The strain along [111] under uniaxial stress at which Sc3SnB (Pm-3m) reaches a target volume per atom

The question here is which strain along [111] under uniaxial stress sets the volume per atom of Sc3SnB (Pm-3m) to 19.35 Å³, within 0.02 Å³, and we answer it with PBEsol calculations in Quantum ESPRESSO. Only the settings -2, -1, 0, +1 and +2 % are open to calculation.

At 0 %, the first run yields 19.47 Å³. So far the result is too high, and stretching a crystal usually gives it more volume. The search therefore continues with -2 % and obtains 19.25 Å³.

From a linear estimate through the last two runs, the target lies at about -1.1 %. The closest setting we can use is -1 %, which gives 19.36 Å³. This is close enough to the target of 19.35 Å³, which ends the search after three runs.